Steering BaAlSi (P-6m2) towards a target mean nearest-neighbour distance through the biaxial strain in the (0001) plane

We set out to find which biaxial strain in the (0001) plane gives BaAlSi (P-6m2) a mean nearest-neighbour distance of 2.8203 Å, within 0.0010 Å, by calculating with r2SCAN+D3(BJ) in GPAW 26.7.0. Any answer has to come from a short list, since runs are available at -1.5, -1, -0.5 and 0 % and nowhere in between.

Starting at 0 %, we obtain 2.8481 Å.

Because stretching a crystal usually moves its atoms apart, a value that is too high points towards -0.5 %. Running that setting yields 2.8386 Å.

A linear estimate from the last two runs points to roughly -1.46 %, so the next run is at -1.5 %, the nearest available, giving 2.8197 Å.

That lies within the tolerance, and no further runs are needed.